# Volume per atom of V2Se5 (I4/mmm) as a function of pressure

This section determines the pressure for which the volume per atom of V2Se5 (I4/mmm) is 28.902 Å³ within 0.300 Å³. All runs use PET-OMat-S in UPET 0.3.1. Runs are available at 0, 2, 4 and 6 GPa and at no intermediate or further settings.

The run at 0 GPa is the first and gives 35.365 Å³. Because pressure lowers the volume per atom, a value that is too high indicates which side to search. The next setting was 2 GPa, and the result was 33.589 Å³. A linear estimate based on the last two runs gives 7.3 GPa. This is rounded to the nearest available setting, 6 GPa, which gives 28.811 Å³. This is sufficiently close to the target of 28.902 Å³, so the search ends after three runs.

The following table gives every run described above, in the order performed.

```
pressure (GPa)  volume per atom (Å³)
0                             35.365
2                             33.589
6                             28.811
```